Of 11 crystals of three elements, we looked for one with a mean nearest-neighbour distance of 2.8825 Å to within 0.0400 Å, calculating the mean nearest-neighbour distance with PBEsol in the unnamed code for one candidate at a time.

The mean atomic mass was already known for each candidate and is listed below.

```
candidate          mean atomic mass (u)
Mn4Co3Pd (P4/mmm)                    63
VAlN2 (P-4m2)                        26
CaYMg4 (F-43m)                       38
V2AlC (R3m)                          35
In2BSb3 (P-3m1)                     101
Li2FeO2 (Immm)                       20
Fe2Co3Ni (Pmm2)                      58
InBN2 (Cm)                           38
CoSb6S2 (P-62m)                      95
TlBiS2 (P-6m2)                      119
TiTaW (Imma)                        138
```

The choice was guided by earlier results for crystals of three elements: a higher mean atomic mass mostly went with a larger mean nearest-neighbour distance.

1. The search began with Li2FeO2, at 1.9166 Å.
2. To bring the value up, we picked In2BSb3, with a higher mean atomic mass of 101 u, and obtained 2.8897 Å.

It met the target of 2.8825 Å, so no further crystals were examined.